We look for the pressure that brings the lattice parameter a of SrTiO3 (cubic perovskite) to 3.893 Å (tolerance 0.002 Å), calculating with rigid-ion Morse in LAMMPS 22 Jul 2025. Calculations can be done at 0, 2, 4 and 6 GPa and at no other setting.

The first run, at 6 GPa, gives 3.880 Å. We are too low at the moment. Since pressure usually shortens the lattice parameters, 4 GPa is the sensible next step. It comes out at 3.893 Å. Good enough. The search is finished.